### Density of AlB5P6 (Amm2) as a function of pressure

The aim is to find the pressure at which AlB5P6 (Amm2) has a density of 2.400 g/cm³, within 0.010 g/cm³. Method: PBE+D3(BJ) in the unnamed code. Runs are possible only at the following settings: 0, 1, 2 and 4 GPa.

First run: 1 GPa, result 2.336 g/cm³. So far the result is too low. Because pressure raises the density, the search moves to 2 GPa, which gives 2.398 g/cm³. That result is close enough to 2.400 g/cm³. The search stops after two runs.